This page tracks a search for the strain along [001] under uniaxial stress that brings the mean nearest-neighbour distance of Be4CdTe5 (I-4m2) to 2.484 Å within 0.001 Å, with each run done in the unnamed plane-wave code at the HSE06 level. The settings open to us are -1.6, -0.8, 0, +0.8 and +1.6 %, and no runs are possible in between.

A first run at +1.6 % comes out at 2.493 Å.

Our current value is too high. Physics points the way here: stretching a crystal usually moves its atoms apart. Following that, we moved to 0 % and obtained 2.488 Å.

From a straight line through the previous two points, the target should lie at roughly -1.28 %. Running at the nearest setting, -1.6 %, gives 2.484 Å.

That is close enough to the target of 2.484 Å, and no further runs are needed.

Here is the full list of runs from this page, kept in the order we ran them.

```
strain (%)  mean nearest-neighbour distance (Å)
1.6                                       2.493
0                                         2.488
-1.6                                      2.484
```